## Search among crystals of four elements for a specified minimum direct gap

This search concerns 12 crystals of four elements, of which one with a minimum direct gap within 0.10 eV of 1.43 eV is to be found. Each candidate is evaluated separately in SIESTA 5.4.2 with WC. The geometries were taken from an earlier relaxation with PBE. The mean atomic mass of each candidate is already known and is listed below.

```
candidate,mean atomic mass (u)
AlGaCu2O4 (P-3m1),36.0
Ba2ZnMoO6 (Fm-3m),53.2
Ba2LaNbS6 (C2/m),69.9
Sc2Ga3BN6 (Cm),32.8
ZnSnPb6Te8 (P2/m),153.0
La2LuYO6 (P3m1),63.8
MgCdC2O6 (R-3),25.7
TiSiPb2O6 (P4/mmm),58.6
Mg3HgSeS3 (P3m1),56.1
ZrTiSi2O8 (I-4m2),26.9
Li2Nb2CdO7 (I4/mmm),35.3
AlGaIn2O6 (R3),42.2
```

Among crystals of four elements, a higher mean atomic mass has mostly been found together with a smaller minimum direct gap in earlier results, and the search is guided accordingly.

Starting with Li2Nb2CdO7, a value of 2.11 eV was obtained.

To bring the value down, the search moved to a higher mean atomic mass: TiSiPb2O6, with 58.6 u, gave 1.48 eV.

This crystal reproduces 1.43 eV within the tolerance and is therefore the one that was looked for.